## Determination of the pressure at which ScInCdO4 (R3m) attains a specified mean nearest-neighbour distance

Calculations with PBE, carried out in CP2K 2026.2, were used to determine the pressure at which the mean nearest-neighbour distance of ScInCdO4 (R3m) equals 2.0812 Å within 0.0030 Å. Calculations are available only at the following settings: 0, 3, 6 and 12 GPa.

The run at 3 GPa, the first of the series, gives 2.1213 Å.

As pressure usually brings the atoms closer together, and the value obtained so far was too high, the search continued with 6 GPa. The result was 2.1061 Å.

A linear estimate from the last two results places the target near 10.9 GPa. The closest setting, 12 GPa, gives 2.0796 Å.

As the result falls within the tolerance, the search is complete.